Screening crystals that contain zinc for a specified formation energy

The aim here is to identify, among 11 crystals that contain zinc, a crystal whose formation energy equals -0.7184 eV/atom within 0.0700 eV/atom. Candidates are calculated one after another with N12 in VASP 6.6.1.

For each candidate, the mean atomic mass is already available and is listed below.

```
candidate,structure,mean atomic mass (u)
MgZnS2,R-3m,38.5
ZnWO4,P2/c,52.2
Zn2Si2As3P,C2,55.3
ZnSnSbP,Cc,84.2
Sr2ZnBiP,P2_1/m,96.1
TiZn2SnO6,R3,39.3
HfTiZn2O6,R3,45.3
ZnSnSb2,I-42d,106.9
ZnGeAs2,I-42d,72.0
Zn2Sn2As3P,C2,78.0
MgZn5Te6,Pmm2,93.1
```

Among crystals that contain zinc, a higher mean atomic mass has in earlier results mostly gone together with a higher formation energy. The search draws on this tendency. The first candidate is Zn2Sn2As3P, for which the formation energy comes out as -0.1645 eV/atom. To lower the result, the search moves to a lower mean atomic mass, selecting Zn2Si2As3P (55.3 u). The value obtained is -0.1968 eV/atom. This result is too high, so a crystal with a lower mean atomic mass is taken next: MgZnS2, with a mean atomic mass of 38.5 u. It gives -0.7359 eV/atom. This identifies the crystal sought, and the search concludes after three runs.